Which of 15 crystals of space group Cmmm has a mean nearest-neighbour distance of 2.1316 Å, within 0.0300 Å? The mean nearest-neighbour distance is calculated with PBEsol in VASP, one candidate at a time.

The candidates are listed with their known mean atomic masses:

| candidate | mean atomic mass (u) |
|---|---|
| Hf4CN3 | 96 |
| CrSnO4 | 39 |
| W2SeS6O3 | 57 |
| HfTi3Se8 | 79 |
| Mn3Ni2Pt | 80 |
| BaMgC4 | 35 |
| AlGa4InN6 | 42 |
| Ca8Bi4SO | 86 |
| LaGa2Ni | 84 |
| Mg5CuO6 | 23 |
| Sc4Al2GaInN8 | 33 |
| Cr2MoO9 | 29 |
| ZrHf2GeO8 | 54 |
| FeW | 120 |
| TaSi | 105 |

The selection was guided by earlier results for crystals of space group Cmmm, according to which those with a higher mean atomic mass mostly have a larger mean nearest-neighbour distance. The search begins with ZrHf2GeO8, which gives 1.9843 Å. The value falls short of the target. A higher mean atomic mass is chosen, that of W2SeS6O3 (57 u), giving 2.1158 Å. This matches the target within the tolerance, and the search ends with this crystal.